We look for a crystal among 14 crystals of three elements with a mean nearest-neighbour distance of 2.1656 Å, to within 0.0400 Å. Each candidate is calculated separately, using LDA in CP2K 2026.2.

Each candidate's mean atomic mass is known in advance. The values are:

```json
[
  {"candidate": "ZnCdTe2 (P3m1)", "mean atomic mass (u)": 108},
  {"candidate": "GeSn5C4 (P3m1)", "mean atomic mass (u)": 71},
  {"candidate": "SiSnC2 (P-4m2)", "mean atomic mass (u)": 43},
  {"candidate": "Si3Ge3N8 (Cc)", "mean atomic mass (u)": 30},
  {"candidate": "Zr2Se3S (P3m1)", "mean atomic mass (u)": 75},
  {"candidate": "Zr2SiGe (Pmn2_1)", "mean atomic mass (u)": 71},
  {"candidate": "InP2N3 (P6/mmm)", "mean atomic mass (u)": 36},
  {"candidate": "SnSiO4 (Pmn2_1)", "mean atomic mass (u)": 35},
  {"candidate": "Cd6BiAs3 (R-3m)", "mean atomic mass (u)": 111},
  {"candidate": "NaBiO3 (C2/m)", "mean atomic mass (u)": 56},
  {"candidate": "AlB2As3 (P-6m2)", "mean atomic mass (u)": 46},
  {"candidate": "SiGe6Sn3 (R3m)", "mean atomic mass (u)": 82},
  {"candidate": "GaAlP2 (Pmmn)", "mean atomic mass (u)": 40},
  {"candidate": "CdSnI4 (C2/m)", "mean atomic mass (u)": 123}
]
```

For crystals of three elements, earlier results suggest that the mean nearest-neighbour distance is mostly larger when the mean atomic mass is higher. The choice of candidates follows this trend.

Our first calculation, for Si3Ge3N8, gives a mean nearest-neighbour distance of 1.7436 Å.

The result is below the target. We move to a crystal with a higher mean atomic mass, NaBiO3 at 56 u, and obtain 2.1572 Å.

The result for NaBiO3, 2.1572 Å, lies within the tolerance, so we stop here. It took two runs to reach 2.1656 Å.